Exercise: at which biaxial strain in the (001) plane does the density of ZrAl3 (I4/mmm) reach 3.833 g/cm³, within 0.010 g/cm³? We answer this with calculations using PBE in CP2K. A calculation is possible at 0, +1.5, +3 and +4.5 %, but at no other setting.

Start with 0 %. The calculation returns 4.100 g/cm³. The value so far is too high. We know that stretching a crystal usually lowers its density. So the next setting is +3 %, on the side this points to. It gives 3.915 g/cm³.

A linear estimate from the last two runs gives about +4.3 %. The nearest available setting is +4.5 %. There we get 3.830 g/cm³. This is within the tolerance, so the search ends.